The question is at which share of Sb replaced by As the formation energy of AlGa2InSb4 (Pm) reaches −0.227 eV/atom, within 0.010 eV/atom. I answered it with PBEsol calculations in VASP. Only 0, 25, 50, 75 and 100 % are available as settings for the runs.

Starting at 25 %, the result is −0.103 eV/atom.

That is too high, and one run does not show which way to go, so the second run is at 50 %. It gives −0.161 eV/atom.

The straight line through the two most recent points crosses the target at about 78 %. Running at 75 %, the nearest option, gives −0.231 eV/atom.

With this result inside the tolerance, the search is complete after three runs.